**Screening point defects in crystals that contain aluminium by substitution energy**

Among 14 point defects in crystals that contain aluminium, we look for one whose substitution energy is 1.5 eV, to within 0.1 eV. Each candidate is calculated in turn with PET-OMat-S, using UPET.

We begin from the distance to the site's neighbours of the candidates, available from earlier calculations and listed below.

| candidate | crystal structure | defect | mean distance to neighbours (Å) |
|---|---|---|---|
| Al2CuAg | P4mm | Au-doped, cell of 32 atoms | 2.828 |
| Al2GaInN4 | Pm | Mg-doped, cell of 32 atoms | 2.110 |
| Al5InSb6 | Pm | Ge-doped, cell of 24 atoms | 2.521 |
| Ba5Al5Pb | P-6m2 | La-doped, cell of 33 atoms | 3.400 |
| AlGa2SbAs2 | P3m1 | Se-doped, cell of 24 atoms | 2.631 |
| Mn2AlB2 | Cmmm | Co-doped, cell of 25 atoms | 2.141 |
| Ga3AlAs4 | Pmm2 | Ge-doped, cell of 32 atoms | 2.502 |
| Ga3AlN4 | P3m1 | Mg-doped, cell of 32 atoms | 2.049 |
| Al6CuAg | Pmmm | Ni-doped, cell of 32 atoms | 2.720 |
| CaAl2O4 | P2_1/m | Sc-doped, cell of 28 atoms | 2.371 |
| YScAl4N6 | Cm | C-doped, cell of 36 atoms | 2.000 |
| Al3Ga3PN5 | P3m1 | Cd-doped, cell of 36 atoms | 2.241 |
| YAlPd | P-62m | Co-doped, cell of 27 atoms | 2.827 |
| Al2Pt | antifluorite | Si-doped, cell of 24 atoms | 2.512 |

Within point defects in crystals that contain aluminium, earlier results show a larger distance to the site's neighbours mostly paired with a lower substitution energy, and this is what guides the choice here. We begin with Si-doped Al2Pt and obtain 0.5 eV. Too low. Following the rule of thumb, we choose Cd-doped Al3Ga3PN5, whose distance to the site's neighbours of 2.241 Å is smaller, and find 1.8 eV. Joining the last two results by a straight line, we expect the target at a distance to the site's neighbours of about 2.304 Å. Among those left, Sc-doped CaAl2O4 (2.371 Å) is nearest and gives 1.4 eV. With this, the crystal that matches the target of 1.5 eV has been found.